For InAg5SnSb (Pmm2), the biaxial strain in the (001) plane giving a strain normal to the plane of -2.301 % within 0.500 % is located with PBEsol calculations in Quantum ESPRESSO 7.5. Runs are restricted to -3, -1.5, +1.5 and +3 %, and no other settings can be used.

The calculation at -1.5 % yields 2.623 %. It is known that a crystal that is stretched in a plane usually gets thinner across it. With the current value too high, +1.5 % was therefore chosen next, and -1.992 % was obtained. This result lies within the tolerance of the target value, so no further runs were made.